**Finding the biaxial strain in the (0001) plane at which WMo2N3 (P6_3/mmc) reaches a target mean nearest-neighbour distance**

The question here is the biaxial strain in the (0001) plane at which the mean nearest-neighbour distance of WMo2N3 (P6_3/mmc) comes to 2.1654 Å, within 0.0008 Å. It is answered by calculations with PET-OMat-S in UPET. Calculations can be done at -2.4, -1.6, -0.8 and 0 % and at no other setting.

The first value, obtained at 0 %, is 2.1781 Å. It is known that stretching a crystal usually moves its atoms apart. With the current value too high, the search continues at −1.6 %, which yields 2.1681 Å. A straight line through the two latest results crosses the target near −2.03 %. The closest available setting is −2.4 %, and it yields 2.1639 Å. No available setting meets the target. The target of 2.1654 Å falls between the results of the neighbours −2.4 % and −1.6 %, neither of which is close enough, and the nearer one is −2.4 % at 2.1639 Å. Linear interpolation places the target at about −2.11 %.